Adjusting the biaxial strain in the (001) plane to set the mean nearest-neighbour distance of Bi2Sb2Te3Se3 (Cm)

Calculations with PET-MAD-S 1.6+D3(BJ) in UPET 0.3.1 were made to find at which biaxial strain in the (001) plane the mean nearest-neighbour distance of Bi2Sb2Te3Se3 (Cm) would come to 2.902 Å, with a tolerance of 0.001 Å. Calculations could be performed at -3, -1.5, 0, +1.5 and +3 %, and at these settings alone.

Starting at +3 %, the calculation gave 2.905 Å.

The current result was too high. As stretching a crystal usually moves its atoms apart, the setting was moved to 0 %, where the value came out at 2.899 Å.

By a linear estimate through the last two points, the target lay at about +1.5 %. At +1.5 %, the nearest setting that could be used, the result was 2.902 Å.

With this value inside the tolerance, the search was complete after three runs.